### Which of the crystals that contain titanium has the formation energy we want

We search 13 crystals that contain titanium for a formation energy of -0.481 eV/atom, within 0.100 eV/atom, calculating one candidate at a time with LDA in GPAW. The table below collects the mean nearest-neighbour distance of each candidate, as earlier calculations give it.

```
candidate	mean nearest-neighbour distance (Å)
BaSrTi2O6 (Fm-3m)	2.1147
HfTi3Si4 (Pmmm)	2.6028
ZrTiCN (P4/mmm)	2.1980
Ti3NbAl2C2 (P-3m1)	2.2760
BaCaTi2O6 (I-42m)	2.0736
ZrTiI2N2 (Pmm2)	2.3082
TiNbCo4 (F-43m)	2.4394
TiO2 (I4/mmm)	1.8372
TiWSi4 (C2/m)	2.6023
TiPbO4 (Cmmm)	1.9780
TiRhAs (half-Heusler)	2.5064
ZrTiGe2O6 (Fm-3m)	2.0897
TiAl3 (I4/mmm)	2.6733
```

If we look at earlier results for crystals that contain titanium, a larger mean nearest-neighbour distance mostly comes with a higher formation energy. We choose the next candidate with that in mind. We start with HfTi3Si4, and its formation energy comes out at -0.582 eV/atom. Too low. We move to a larger mean nearest-neighbour distance and take TiAl3, whose mean nearest-neighbour distance is 2.6733 Å. It gives -0.421 eV/atom. This crystal fits -0.481 eV/atom, and the search ends here after two runs.